Searching crystals of space group I-4 that contain tellurium for a wanted transverse speed of sound

The task is to find, among 8 crystals of space group I-4 that contain tellurium, a crystal whose transverse speed of sound is 1.572 km/s to within 0.020 km/s. The transverse speed of sound is computed with r2SCAN in VASP, one crystal after another. Previous calculations have already given the mean nearest-neighbour distance of all candidates, summarised below.

```
candidate    mean nearest-neighbour distance (Å)
Cd4TeSeS2                                  2.603
In2CdTe4                                   2.822
Al2CuAgTe4                                 2.631
AlCdAgHgTe4                                2.709
BeTeO4                                     1.657
AlGaAg2Te4                                 2.675
GaInHgTe4                                  2.705
GaInAg2Te4                                 2.704
```

Earlier results for crystals of space group I-4 that contain tellurium show that those with a larger mean nearest-neighbour distance mostly have a lower transverse speed of sound. We use this to decide which candidate to try next.

The first candidate is BeTeO4, and its transverse speed of sound comes out as 2.192 km/s.

The value exceeds the target. Next is AlGaAg2Te4, with a larger mean nearest-neighbour distance, namely 2.675 Å. The calculation gives 1.793 km/s.

The value exceeds the target, so In2CdTe4, with a larger mean nearest-neighbour distance of 2.822 Å, comes next and gives 1.589 km/s.

This crystal matches the target of 1.572 km/s, and the search ends after three runs.